This search asks which strain along [001] under uniaxial stress gives Sc2InN3 (I4/mmm) a bulk modulus of 207.50 GPa, to within 0.90 GPa. Each step is a PBEsol calculation in Quantum ESPRESSO 7.5. Each candidate setting must come from this list: -2.4, -1.2, 0, +1.2 and +2.4 %.

The search opens at +2.4 % with a result of 186.34 GPa. The search starts at an extreme setting, and the value there is too low. That leaves only one direction to go. Setting +1.2 % comes next and yields 193.38 GPa. Drawing a straight line through the two latest points puts the target near -1.2 %. At -1.2 %, the nearest setting we can use, the value is 205.12 GPa. We continue in the same direction to -2.4 % and obtain 209.52 GPa. Between -2.4 % and -1.2 %, which are adjacent settings, the result passes through 207.50 GPa somewhere, but neither setting lands close enough. -2.4 % gets nearest, at 209.52 GPa. A straight-line estimate places the crossing at about -1.8 %.